Here, PBE calculations in VASP locate the strain along [010] under uniaxial stress that gives Si3Sn2C5 (Cm) a transverse strain of -0.190 % to within 0.040 %. Runs are possible at -2.4, -1.2, +1.2 and +2.4 % only.

The first run, at +2.4 %, gives -0.429 %. So far the result is too low, and a crystal that is stretched in one direction usually shrinks across it. The next run therefore uses -1.2 % and yields 0.209 %. A straight line through the last two runs reaches the target at about +1.1 %. The nearest available setting is +1.2 %, and it gives -0.213 %. This lies within the tolerance, so the search stops here.